### Target substitution energy in lead-doped crystals

This search looks for a substitution energy of 7.945 eV, within 0.300 eV, among 14 lead-doped crystals. Each candidate is calculated in turn, using r2SCAN in the unnamed code.

The table lists the distance to the site's neighbours of each candidate from earlier calculations.

```json
[
  {"candidate": "Ti3In", "crystal structure": "P6_3/mmc", "defect": "Pb-doped, cell of 24 atoms", "mean distance to neighbours (Å)": 2.9671},
  {"candidate": "ScTaO4", "crystal structure": "P2/c", "defect": "Pb-doped, cell of 24 atoms", "mean distance to neighbours (Å)": 2.2882},
  {"candidate": "BaIn2O4", "crystal structure": "P2_1/m", "defect": "Pb-doped, cell of 28 atoms", "mean distance to neighbours (Å)": 2.3456},
  {"candidate": "PdSe2", "crystal structure": "Pa-3", "defect": "Pb-doped, cell of 24 atoms", "mean distance to neighbours (Å)": 2.9788},
  {"candidate": "ScB3O6", "crystal structure": "C2", "defect": "Pb-doped, cell of 40 atoms", "mean distance to neighbours (Å)": 2.3357},
  {"candidate": "InCd2AgS4", "crystal structure": "I-42m", "defect": "Pb-doped, cell of 40 atoms", "mean distance to neighbours (Å)": 2.6761},
  {"candidate": "Ga2Ag2TeSe3", "crystal structure": "Fmm2", "defect": "Pb-doped, cell of 32 atoms", "mean distance to neighbours (Å)": 2.9728},
  {"candidate": "Mg2InAgTe4", "crystal structure": "I-42m", "defect": "Pb-doped, cell of 40 atoms", "mean distance to neighbours (Å)": 3.0080},
  {"candidate": "Th2Sn3Bi3", "crystal structure": "R-3m", "defect": "Pb-doped, cell of 32 atoms", "mean distance to neighbours (Å)": 3.4612},
  {"candidate": "AlAgO2", "crystal structure": "P6_3/mmc", "defect": "Pb-doped, cell of 32 atoms", "mean distance to neighbours (Å)": 2.3013},
  {"candidate": "Al2In3As5", "crystal structure": "R3m", "defect": "Pb-doped, cell of 40 atoms", "mean distance to neighbours (Å)": 2.7507},
  {"candidate": "Ta2Si", "crystal structure": "I4/mcm", "defect": "Pb-doped, cell of 24 atoms", "mean distance to neighbours (Å)": 3.0730},
  {"candidate": "Co2NiS4", "crystal structure": "I4_1/amd", "defect": "Pb-doped, cell of 28 atoms", "mean distance to neighbours (Å)": 2.5914},
  {"candidate": "Sr6TaO8", "crystal structure": "Fm-3m", "defect": "Pb-doped, cell of 30 atoms", "mean distance to neighbours (Å)": 2.8002}
]
```

The search relies on a rule for lead-doped crystals. From earlier results, those with a larger distance to the site's neighbours mostly show a lower substitution energy.

The search begins with Pb-doped Co2NiS4, which gives 2.480 eV.

This is too low. So a crystal with a smaller distance to the site's neighbours is next: Pb-doped ScTaO4, with 2.2882 Å. It gives 8.154 eV.

This crystal meets the target of 7.945 eV. The search ends here.